# Minimum direct gap of Al4GaAs4P (R3m) as a function of biaxial strain in the (0001) plane

The aim was to find the biaxial strain in the (0001) plane at which the minimum direct gap of Al4GaAs4P (R3m) reached 2.01 eV, within 0.03 eV. This was answered with HSEsol calculations in the unnamed plane-wave code. The structures used here came from an earlier relaxation with PBE. No runs were possible between or beyond the listed settings, which were -2, -1, 0, +1 and +2 %.

The search began at -1 %, which gave 2.13 eV.

The result exceeded the target, but a single run gave no direction. A second run at -2 % gave 2.21 eV.

The step had led away from the target, and a run on the other side at 0 % gave 2.02 eV.

This was within the tolerance, and the search ended after three runs.

All runs described above are listed below in the order in which they were made.

```json
[
  {"strain (%)": -1, "minimum direct gap (eV)": 2.13},
  {"strain (%)": -2, "minimum direct gap (eV)": 2.21},
  {"strain (%)": 0, "minimum direct gap (eV)": 2.02}
]
```